Sought: the thickness of a film with (11-20) faces at which Al2CO (P-6m2) has an electron affinity of 3.15 eV, within 0.03 eV. Calculated with LDA in Quantum ESPRESSO. Runs are possible only at the following settings: 3.4, 5.1, 6.9 and 8.6 Å.

Starting at 3.4 Å gives 3.55 eV. The result of the first run, made at an end of the range, is too high. Only settings on one side are left, and 5.1 Å comes next, giving 3.26 eV. Right direction, too short a step. The next run, at 8.6 Å, gives 3.03 eV. The target lies between the results at 5.1 Å and 8.6 Å, so 6.9 Å is next. It gives 3.14 eV. This is within the tolerance. The search is complete after four runs.